The task is to find, among 8 crystals that contain sodium, one with a heat capacity at 300 K of 19.19 J/(K·mol of atoms) within 0.20 J/(K·mol of atoms). Candidates are calculated one by one with LDA in VASP. Known values of the mean atomic mass for all candidates:

```
candidate,mean atomic mass (u)
NaInO2 (R-3m),42
NaYS2 (R-3m),44
Na3Sb (Fm-3m),48
NaRhO2 (R-3m),39
NaYSe2 (R-3m),67
NaCoO2 (R-3m),28
Na2S (antifluorite),26
Na5Li3Te4 (P-43m),54
```

For crystals that contain sodium, earlier results link a higher mean atomic mass to a higher heat capacity at 300 K in most cases. The choice of the next candidate follows this trend.

1. The search starts with NaInO2, which gives 21.09 J/(K·mol of atoms).
2. This is too high, so the next candidate has a lower mean atomic mass: NaCoO2, at 28 u. It gives 18.42 J/(K·mol of atoms).
3. Since the value lies below the target, NaRhO2 is chosen next for its higher mean atomic mass of 39 u. It yields 19.32 J/(K·mol of atoms).

This crystal meets the target of 19.19 J/(K·mol of atoms) within the tolerance and is the one that was looked for.